## Target band gap in crystals that contain carbon

Candidates: 10 crystals that contain carbon. Target band gap 1.14 eV ± 0.20 eV. One calculation per candidate, PBEsol+D3, GPAW. Input structures: relaxed with HSE06+D3.

Mean atomic mass is available for every candidate:

```
candidate  structure  mean atomic mass (u)
CO2             Pbcn                 14.67
Se2C        P4_2/mnm                 56.65
Se2C            Pa-3                 56.65
CO2             Pnma                 14.67
TeH4CN2         Pnma                 21.46
Se2C            Pnma                 56.65
Se2C            Cmce                 56.65
Te2C            Pbcn                 89.07
Se2C          rutile                 56.65
Se2C            Pbcn                 56.65
```

Guide for the search: in earlier results for crystals that contain carbon, band gap mostly falls as mean atomic mass rises, a higher mean atomic mass going with a smaller band gap.

Began with Se2C (P4_2/mnm), which gives 2.57 eV. Too high, so the search moves to a higher mean atomic mass. Te2C, with 89.07 u, gives 1.18 eV. Result for Te2C: 1.18 eV. Within tolerance. Search ends.